### Screening crystals of four elements by maximum zone-centre phonon frequency without LO shift

This search goes through 13 crystals of four elements looking for a maximum zone-centre phonon frequency without LO shift of 359.5 cm⁻¹ within 20.0 cm⁻¹. The maximum zone-centre phonon frequency without LO shift of each candidate comes from a separate PET-MAD-S 1.6 calculation in UPET 0.3.1.

Here is the mean nearest-neighbour distance for each candidate, as found in earlier calculations.

| candidate | structure | mean nearest-neighbour distance (Å) |
|---|---|---|
| GaInSbN | Cm | 2.02 |
| Cs2AgAsBr6 | P4/mmm | 2.89 |
| Nb2RuWN3 | Imm2 | 2.12 |
| KInCuS3 | Imm2 | 2.42 |
| BaAlAgH6 | F-43m | 1.92 |
| CsCdI2Br | Pmmm | 3.11 |
| K2TaVO6 | P4/mmm | 2.08 |
| Mg3PbTe2Se2 | R3m | 2.88 |
| Sc2AlGaN4 | Pmm2 | 1.99 |
| CuAgAu2Sn2 | Immm | 2.75 |
| AlCuPt2F12 | P-1 | 1.88 |
| VHgPb3P4 | P-43m | 2.56 |
| AlGaSbP | Cm | 2.46 |

For crystals of four elements, earlier calculations suggest that as mean nearest-neighbour distance rises, maximum zone-centre phonon frequency without LO shift tends to fall. The choice of the next candidate follows this trend.

Our first calculation is for BaAlAgH6, with a result of 1469.4 cm⁻¹. That is too high, so we move to a crystal with a larger mean nearest-neighbour distance: CsCdI2Br, at 3.11 Å. It gives 149.9 cm⁻¹. Drawing a straight line through the two latest results, we expect the target near a mean nearest-neighbour distance of 2.92 Å. The closest remaining candidate is Cs2AgAsBr6 (2.89 Å), which gives 168.2 cm⁻¹. Since we fell short, the next choice is CuAgAu2Sn2, with a smaller mean nearest-neighbour distance of 2.75 Å. Its result is 146.2 cm⁻¹. With CuAgAu2Sn2, the result moved away from the target. The mean nearest-neighbour distance is a useful guide here, but not a complete one. Since we fell short, the next choice is AlGaSbP, with a smaller mean nearest-neighbour distance of 2.46 Å. Its result is 387.7 cm⁻¹. The last two results, joined by a straight line, point to a mean nearest-neighbour distance near 2.49 Å. Running VHgPb3P4, whose mean nearest-neighbour distance of 2.56 Å is the nearest among those left, gives 373.3 cm⁻¹. The result lies within the tolerance, which makes this crystal the answer.